# Memo: which of the films that contain barium meets the wanted surface energy

Goal: among 12 films that contain barium, find one with a surface energy of 0.905 J/m² within 0.030 J/m². The surface energy is computed with SevenNet-0 in SevenNet for one candidate after another.

Earlier calculations give the mean nearest-neighbour distance for each candidate, as follows.

```
candidate	crystal structure	film	mean nearest-neighbour distance (Å)
BaSe(001)	rock salt	13.3 Å	3.2859
BaAg2S2(11-20)	P-3m1	6.6 Å	2.6745
BaGeO3(001)	P2_12_12_1	19.3 Å	1.9456
BaCu2As2(101)	I4/mmm	7.9 Å	2.6032
BaLiBi(11-20)	P-6m2	4.9 Å	3.0071
BaAl4(100)	I4/mmm	9.1 Å	2.8553
Ba2LaTaO6(010)	C2/m	12.1 Å	2.1761
BaF2(111)	fluorite	14.5 Å	2.6898
BaMg2(10-10)	P6_3/mmc	5.7 Å	3.2753
BaMnCoGe2(010)	Fdd2	8.0 Å	2.5526
BaSiN2(001)	Cmce	3.8 Å	1.8870
Ba6SiGeI4(010)	Fdd2	3.6 Å	3.4043
```

Earlier results for films that contain barium show that those with a larger mean nearest-neighbour distance mostly have a lower surface energy. This relation guides the choice among the candidates.

For BaMg2(10-10), the first candidate, I get 0.225 J/m². Since the result is below the target, I picked a crystal with a smaller mean nearest-neighbour distance: BaGeO3(001), at 1.9456 Å. It gives 0.388 J/m². That is too low, so the next candidate should have a smaller mean nearest-neighbour distance. I chose BaSiN2(001), whose mean nearest-neighbour distance is 1.8870 Å. It gives 0.910 J/m². That is within tolerance of the target, so this is the crystal the search was for.